Goal: the biaxial strain in the (11-20) plane where TiMo3CN3 (P3m1)'s density comes to 7.93 g/cm³, within 0.01 g/cm³. Calculations are done with SevenNet-0 in SevenNet. We can run the calculation at -2.25, -1.5, -0.75 and 0 % only.

We begin at 0 % and get 7.87 g/cm³. The result is too low. Recall that stretching a crystal usually lowers its density. We therefore try -1.5 % and get 7.98 g/cm³. The last two runs give a straight line. It reaches the target at about -0.82 %. We run at -0.75 %, the nearest setting, and get 7.93 g/cm³. The value lies within the tolerance, so we stop.